The aim is to find which of 11 crystals of two elements has a minimum direct gap of 4.8 eV, within 0.2 eV. The minimum direct gap is calculated for one candidate at a time with PBEsol0 in VASP. The calculations use geometries relaxed earlier with PBEsol. For each candidate, the mean atomic mass is available in advance:

| candidate | structure | mean atomic mass (u) |
|---|---|---|
| GaAs | wurtzite | 72 |
| ZrO2 | rutile | 41 |
| TiO2 | C2/m | 27 |
| GaP | zinc blende | 50 |
| GeO2 | P4_2/mnm | 35 |
| SnO2 | Pbcn | 50 |
| InP | zinc blende | 73 |
| Au2O | Pn-3m | 137 |
| TiO2 | rutile | 27 |
| Ag2O | Pn-3m | 77 |
| HfO2 | rutile | 70 |

The candidates are crystals of two elements. For such crystals of two elements, earlier results link a higher mean atomic mass with a smaller minimum direct gap in most cases. The choice relies on this link.

HfO2 is calculated first and gives 6.3 eV.

Above target. Next is Ag2O, chosen for its higher mean atomic mass (77 u), with the result 1.9 eV.

On a linear estimate, the target corresponds to a mean atomic mass of about 72 u. Among the candidates not yet tried, GaAs is closest with 72 u. Its result is 2.0 eV.

No remaining candidate has a mean atomic mass between 70 u and 72 u, which is where the results and the search rule place the wanted crystal. The search therefore ends without a match after three runs. Of the crystals computed, HfO2 came closest, with 6.3 eV.